Among 13 crystals of space group Cccm, a crystal with a maximum atomic spin moment of 6.9 μB ± 0.2 μB is sought. Candidates are calculated one after another using VASP at the PBE+U level.

The table below lists the volume per atom of the candidates, as determined in earlier calculations.

| candidate | volume per atom (Å³) |
|---|---|
| KNaCoO2 | 15.37 |
| BaFeBO4 | 17.10 |
| LiNi2SnF9 | 11.66 |
| CsNiAgO2 | 17.68 |
| BaEu2Zr2Te7 | 36.73 |
| KNaNiO2 | 15.33 |
| EuGa2Te4 | 33.85 |
| RbNiAgO2 | 16.74 |
| RbLiNiO2 | 14.21 |
| KFeAgO2 | 17.07 |
| RbNaMnO2 | 17.19 |
| KNiAgO2 | 15.99 |
| NaMnAgO2 | 15.35 |

Among crystals of space group Cccm, a larger volume per atom has mostly been found together with a larger maximum atomic spin moment in earlier results, and the search is guided accordingly.

The search begins with NaMnAgO2, giving 4.4 μB.

Being below the target, the result points to a larger volume per atom. For CsNiAgO2 (volume per atom 17.68 Å³), the calculation gave 1.7 μB.

Contrary to expectation, CsNiAgO2 gave a result further from the target, so the volume per atom cannot serve as the sole guide. Further candidates are considered. As the last result is too low, BaEu2Zr2Te7, with a larger volume per atom (36.73 Å³), was calculated next and gave 6.8 μB.

This is within the tolerance of the target, so this crystal is the one sought, and the search was ended after three runs.